### Searching among point defects in crystals that contain gallium for a crystal with a chosen change in volume per atom

Among 11 point defects in crystals that contain gallium, one with a change in volume per atom of -1.86 % within 0.10 % is sought. The calculations use PBEsol in GPAW, one candidate at a time.

Earlier calculations already provide distance to the site's neighbours for all candidates, summarised in this table.

```
candidate    crystal structure                                                               defect  mean distance to neighbours (Å)
AlGa2As3                 I-4m2  Ge-doped, −1.2% biaxial strain in the (001) plane, cell of 30 atoms                             2.49
AlGa2InAs4                  Pm                                           Pb-doped, cell of 32 atoms                             2.74
Ga3InAs4                  P3m1                                           Sb-doped, cell of 48 atoms                             2.62
TaNbGa6                 P4/mmm                                           Zn-doped, cell of 32 atoms                             2.80
Al4Ga4SbAs7                 Pm                                           Zn-doped, cell of 32 atoms                             2.44
AlGa3SbAs3                  Pm                                           Ge-doped, cell of 32 atoms                             2.54
AgGaS2                   I-42d                                                               25% Pt                             2.37
LiGaSe2                  P-4m2                                           Na-doped, cell of 32 atoms                             2.71
Al2Ga3SbAs4                R3m                                           Ge-doped, cell of 30 atoms                             2.52
Li2GaAu                  F-43m                                           Cd-doped, cell of 32 atoms                             2.73
Ga2InSb2As                P3m1                                           Sn-doped, cell of 24 atoms                             2.70
```

In earlier results for point defects in crystals that contain gallium, distance to the site's neighbours and change in volume per atom mostly rise together: a larger distance to the site's neighbours goes with a larger change in volume per atom. This guides the choice.

The search begins with Ge-doped AlGa2As3, which gives 0.79 %. Too high. Next is AgGaS2 with 25% Pt, whose distance to the site's neighbours of 2.37 Å is smaller, with a result of -1.93 %. The search is complete after two runs, since this crystal meets the target.